## The minimum optical phonon frequency of crystals of space group I-4: a search for a target value

Which of 12 crystals of space group I-4 has a minimum optical phonon frequency of 114 cm⁻¹, within 4 cm⁻¹? To find out, the minimum optical phonon frequency is calculated for one candidate at a time with PBE in CP2K 2026.2.

Each candidate's volume per atom is available from earlier calculations, and the table that follows sets these values side by side.

```
candidate,volume per atom (Å³)
SiPbO4,19.1
ZnHgSiSe4,27.1
GaPO4,15.5
ScPS4,25.0
AsPS4,26.0
GaInHgTe4,36.2
BPO4,10.9
YNbGe2O8,11.0
SiGeS4,24.0
YV2BiO8,12.7
AuPS4,24.1
Al5As4P,23.1
```

For crystals of space group I-4, earlier results suggest that the volume per atom and the minimum optical phonon frequency tend to move in opposite directions: a larger volume per atom mostly comes with a lower minimum optical phonon frequency. This guides the choice of candidates.

1. For the first candidate, ScPS4, the minimum optical phonon frequency is found to be 70 cm⁻¹.
2. That result is too low, so a crystal with a smaller volume per atom comes next: SiPbO4, whose volume per atom is 19.1 Å³. It gives 115 cm⁻¹.

This is within the tolerance around the target of 114 cm⁻¹, so the crystal sought has been found.